# The mean nearest-neighbour distance of RbBe2BO3F2 (R32) as a function of biaxial strain in the (0001) plane

The question here concerns RbBe2BO3F2 (R32): for what biaxial strain in the (0001) plane is its mean nearest-neighbour distance equal to 1.6082 Å, within 0.0008 Å? I address it with PET-OMat-S+D3(BJ), as implemented in UPET 0.3.1. Calculations are available only at the following settings: -3.6, -2.4, -1.2 and 0 %.

A first calculation at 0 % yields 1.6145 Å. It is known that stretching a crystal usually moves its atoms apart. With the current value too high, this points me towards −2.4 %, where the result is 1.6066 Å. The target thus lies between the results at −2.4 % and 0 %, so I tried −1.2 %, which lies between them. It gives 1.6106 Å. The search ends without a setting that satisfies the tolerance. I find the target of 1.6082 Å enclosed by the results of the neighbouring settings −2.4 % and −1.2 %, yet both miss it by too much. The closest result is 1.6066 Å, for −2.4 %. Interpolating linearly between the two, I estimate that the target would be reached at about −1.9 %.